Searching crystals of space group Pm for one with a wanted formation energy

I looked for a crystal with a formation energy of -0.37 eV/atom, within 0.03 eV/atom, among 11 crystals of space group Pm, working through them one at a time with PBE+D3(BJ) in VASP.

The table below lists the mean atomic mass of each candidate, which was already known.

| candidate | mean atomic mass (u) |
|---|---|
| Pt4Se7S | 114 |
| VBiP2Br2 | 80 |
| NbW3Te5Se3 | 127 |
| ZrVSe2S2 | 61 |
| Sb3AsTe4Se2 | 111 |
| V2Mo2SeS7 | 50 |
| Cd3HgTe4 | 131 |
| TaSnSeS3 | 79 |
| Re2WSnTe8 | 141 |
| Bi4Se3SCl4 | 104 |
| ZrV3Te2Se6 | 81 |

For crystals of space group Pm, earlier results show the mean atomic mass and formation energy mostly rise together: where the mean atomic mass is higher, the formation energy is mostly higher as well. That guided the choice.

The first candidate was TaSnSeS3, with a formation energy of -0.72 eV/atom. To bring the value up, the next candidate needed a higher mean atomic mass, so I took Bi4Se3SCl4 (104 u), which gave -0.73 eV/atom. Bi4Se3SCl4 did not behave as the rule of thumb suggested and moved the result away from the target. Evidently the mean atomic mass is not the whole story, and I kept going. Since the result was below the target, I moved to Cd3HgTe4, with a higher mean atomic mass of 131 u, and got -0.27 eV/atom. The last two results, joined by a straight line, point to a mean atomic mass of about 125 u. Among the remaining crystals NbW3Te5Se3 is closest, with 127 u, and it gave -0.31 eV/atom. To bring the value down, the next candidate needed a lower mean atomic mass, so I took Pt4Se7S (114 u), which gave -0.39 eV/atom. That matches -0.37 eV/atom, so this crystal is the one the search was after.